# Selecting a crystal from films with (110) faces by its ionisation energy

This section asks which of 13 films with (110) faces reaches an ionisation energy of 5.49 eV, to within 0.10 eV. Candidates are calculated one by one with PBEsol in GPAW. Structural relaxation preceded these calculations and was done with PBE.

For each candidate, the band gap is available from earlier calculations. The table that follows gives these values.

```
candidate       crystal structure                     film  band gap (eV)
NbNO(110)                  I4_1md                    4.2 Å            1.0
Na2Se(110)                      –  10 Å, Na at the surface            2.0
LiCdAs(110)          half-Heusler                   11.2 Å            0.4
Al5Sb2As3(110)                  –  10 Å, Sb at the surface            0.2
PbS(110)                rock salt                    4.2 Å            1.7
InCuTe2(110)                I-42d                    6.7 Å            0.5
BaTe(110)               rock salt                   12.5 Å            1.2
Y2Si2O7(110)                 C2/m                   16.3 Å            4.2
SiS2(110)                   I-42d                   12.0 Å            2.4
KCl(110)                CsCl type                    8.1 Å            4.1
Li2BrCl(110)               P4/mmm                   16.0 Å            5.3
HfC(110)              zinc blende                    7.1 Å            0.3
In5Sb3P2(110)                   –   12 Å, P at the surface            0.3
```

Earlier results for films with (110) faces show that those with a larger band gap mostly have a higher ionisation energy. This guides the choice of candidates.

The first candidate is Na2Se(110). Its ionisation energy comes out as 4.62 eV. Being below the target, this calls for a candidate with a larger band gap. KCl(110), at 4.1 eV, gives 5.54 eV. This value is within the tolerance. The search thus ends after two runs with this crystal.